# The shear modulus of crystals that contain cadmium and the choice of a candidate

Which of 14 crystals that contain cadmium has a shear modulus of 28.4 GPa, within 0.9 GPa? The shear modulus is calculated with PET-OMat-S in UPET, one candidate at a time. Earlier calculations give the volume per atom of each candidate, listed below.

| candidate | volume per atom (Å³) |
|---|---|
| GaCd3N (Pm-3m) | 20.2 |
| ZnCdCu2O4 (Cm) | 13.1 |
| Cd5HgTe5S (Cm) | 34.6 |
| Sr2CdP2 (Ibam) | 27.7 |
| Zn3CdTeSe2S (Cmm2) | 25.6 |
| Be3CdSeS3 (R3m) | 17.6 |
| Cd4Bi6ICl (C2) | 37.4 |
| BeCdSeS (Cm) | 21.3 |
| LiCd2Ru (Heusler) | 17.1 |
| MgZnCd2S4 (P3m1) | 23.9 |
| CdCuO2 (P-4m2) | 12.4 |
| CdCu2HgS4 (P3m1) | 21.7 |
| MnCdTe2 (P3m1) | 34.1 |
| In2CdSnAsP3 (Cm) | 27.1 |

Previous calculations on crystals that contain cadmium show a tendency for the shear modulus to be lower when the volume per atom is larger, and this informs the selection. For the first candidate, MgZnCd2S4, the shear modulus is found to be 19.8 GPa. The value lies below the target. The next candidate has a smaller volume per atom: LiCd2Ru, at 17.1 Å³, which gives 30.9 GPa. By a linear estimate from the last two results, the target corresponds to a volume per atom of about 18.6 Å³. The nearest remaining candidate is Be3CdSeS3, at 17.6 Å³. It gives 39.6 GPa. The result for Be3CdSeS3 does not follow the rule of thumb and lies further from the target. Factors other than the volume per atom must matter, so the search is continued. As the value is above the target, BeCdSeS is tried next, having a larger volume per atom (21.3 Å³). It yields 28.0 GPa. With the target at 28.4 GPa, this result is close enough, and the search concludes with this crystal.